Adjustment of strain along [110] under uniaxial stress to set the volume per atom of MoO2 (P4_2/mnm)

Target: a volume per atom of 12.07 Å³ for MoO2 (P4_2/mnm), to within 0.01 Å³. Variable: strain along [110] under uniaxial stress. Calculations: MACE-MPA-0, MACE. Calculations are available only at -3, -2, -1 and 0 %.

Run 1: 0 %, result 12.20 Å³.

The result is too high. The next setting, −2 %, was taken on the side indicated by the fact that stretching a crystal usually gives it more volume. It gave 12.07 Å³. This meets the target within the tolerance. No further runs were made.